### Identifying a crystal with the target volume per atom among crystals that contain yttrium

Candidates from 9 crystals that contain yttrium are calculated one by one with SevenNet-l3i5 in SevenNet 0.13.0 until one has a volume per atom of 20.58 Å³ within 0.40 Å³.

Each candidate's mean atomic mass, already known, is listed in the table.

```
candidate          mean atomic mass (u)
LuYAl2O6 (P2_1/c)                  41.4
Y6AlN7 (C2/m)                      47.0
YPb2BiO6 (Fm-3m)                   80.8
YSc2InN4 (I-4m2)                   43.7
Y3GaC (Pm-3m)                      69.7
YGaN2 (P3m1)                       46.7
YZn (CsCl type)                    77.1
Y3ScS4 (Pm-3m)                     55.0
La2YScO6 (Pm)                      50.8
```

For crystals that contain yttrium, earlier results indicate that the volume per atom is mostly larger where the mean atomic mass is higher. This guides the choice.

First, Y3GaC is calculated, giving 23.12 Å³. Being too high, the result calls for a lower mean atomic mass. Y3ScS4, with 55.0 u, gives 20.44 Å³. This is the crystal sought, and the search ends.